In this example we search 12 crystals of four elements for an effective hole mass of 1.05 mₑ, allowing 0.06 mₑ, and we calculate the effective hole mass of one candidate at a time with AM05 in VASP 6.6.1. The crystal structures used here had been relaxed beforehand with PBEsol. From earlier calculations we already know the minimum direct gap of each candidate, as listed in the following table.

```
candidate   structure  minimum direct gap (eV)
TiSnPb2O6        P4mm                      2.3
ScZnInO4          R3m                      1.9
Al2GaBN4         P3m1                      3.3
KScSn2O6       P4/mmm                      2.4
TlPbI2Br       P4/mmm                      1.1
ZrTiPb2O6        P4mm                      2.1
HfSiSn2O8        P3m1                      2.9
MgCd2Se2S      Cmc2_1                      1.5
BaSrTi2O6        P4mm                      2.2
CaH12Cl2O6       P321                      5.2
ScAl2GaO6          R3                      4.8
LaYAl2O6        I-42m                      3.6
```

Earlier results for crystals of four elements show that those with a larger minimum direct gap mostly have a larger effective hole mass, and this guides our choice among the candidates.

1. Our first choice is Al2GaBN4, for which we obtain 0.72 mₑ.
2. To raise the result, a candidate with a larger minimum direct gap is selected: LaYAl2O6 (3.6 eV), giving 1.08 mₑ.

This crystal thus meets the target of 1.05 mₑ within the tolerance, and the search is complete after two runs.